Searching crystals of space group I4/mmm for a crystal with a chosen density

Among 14 crystals of space group I4/mmm, the search looks for one whose density comes to 14.1 g/cm³, give or take 0.4 g/cm³, calculating candidates one by one with PW91 in VASP. The mean atomic mass of all candidates is already available and is shown below.

| candidate | mean atomic mass (u) |
|---|---|
| WMo2 | 125 |
| LaC2 | 54 |
| LaRu2Si2 | 79 |
| Ti2Nb3N5 | 44 |
| Si | 28 |
| WSi2 | 80 |
| Li2CN2 | 11 |
| TiTaMo10 | 99 |
| CoNi2Sn6 | 99 |
| SrCaCu2O4 | 40 |
| Co2Ir | 103 |
| HfAl8Co4 | 48 |
| Hf3Ti2N5 | 70 |
| Zr3Ti2N5 | 44 |

The choice is guided by a trend seen in earlier results for crystals of space group I4/mmm: those with a higher mean atomic mass mostly have a higher density as well.

First in line is Zr3Ti2N5, with a calculated density of 6.5 g/cm³.

The value lies below the target. A higher mean atomic mass is needed, and Co2Ir, with 103 u, gives 14.0 g/cm³.

The result sits close enough to the target to settle the matter, and the search ends with this crystal after two runs.